# Which pressure gives CS2 (Cmce) the wanted minimum direct gap

The goal is the pressure at which CS2 (Cmce) has a minimum direct gap of 5.513 eV, to within 0.100 eV. Runs use DD-r2SCANH in VASP. Structure relaxation was done earlier, with HSE06+D3. Runs are restricted to 0, 0.5, 1 and 2 GPa, and no other settings can be requested.

The search begins at 0 GPa, with a result of 5.780 eV. 0.5 GPa is tried next and gives 5.279 eV. It was the only direction left, because the first run used an extreme setting and its value was too high. The closest result is 5.279 eV for 0.5 GPa, which is still outside the tolerance. Its neighbour setting gives a result on the other side of 5.513 eV, so the target lies between 0 GPa and 0.5 GPa. A straight line through both results crosses the target at about 0.27 GPa.